**Choosing the biaxial strain in the (11-20) plane at which CoPdSO (R3m) attains a required mean nearest-neighbour distance**

For CoPdSO (R3m), which biaxial strain in the (11-20) plane gives a mean nearest-neighbour distance of 2.0375 Å, within 0.0020 Å? We answer this with calculations in CP2K 2026.2, using PBE. Calculations can be run only at the following settings: -2, -1, 0, +1 and +2 %.

A first calculation at 0 % yields 2.0533 Å. The current value is too high. It is known that stretching a crystal usually moves its atoms apart, so the appropriate next step is -2 %, for which the value is 2.0243 Å.

A linear estimate from the last two runs puts the target at roughly -1.1 %. We therefore run at -1 %, the closest available setting, and obtain 2.0388 Å. The value lies inside the tolerance, so the search finishes with three runs.

Taken together, the runs form the table below, arranged in the order in which they were made.

```
strain (%)	mean nearest-neighbour distance (Å)
0	2.0533
-2	2.0243
-1	2.0388
```